At which biaxial strain in the plane normal to [111] does the volume per atom of KMgF3 (cubic perovskite) reach 13.42 Å³, within 0.02 Å³? Runs with PBE in the unnamed plane-wave code answer this. The available settings are 0, +0.5, +1, +1.5, +2 and +2.5 %. No other setting can be run.

Starting at +2 %, the result is 13.71 Å³.
It is known that stretching a crystal usually gives it more volume. Because the current value is too high, the next run used +1.5 % and obtained 13.61 Å³.
A linear estimate puts the target at roughly +0.55 %, so the next run is at +0.5 %, the closest setting. It gives 13.42 Å³.
This is within the tolerance. The search is complete after three runs.